## Tuning the mean nearest-neighbour distance of Sn4Se3S5 (Cm) by biaxial strain in the (001) plane

The task in this entry is to find the biaxial strain in the (001) plane at which the mean nearest-neighbour distance of Sn4Se3S5 (Cm) comes to 2.6039 Å, with a tolerance of 0.0009 Å. I use PBEsol in VASP. Calculations can be done at -3, -2, -1 and 0 % and at no other settings.

Beginning with 0 %, I get 2.6082 Å. I next try −1 %, because the current value is too high and stretching a crystal usually moves its atoms apart. The run gives 2.6033 Å.

This is within the tolerance, so I stop here. The runs, interpolated, place the exact value 2.6039 Å near −0.88 %.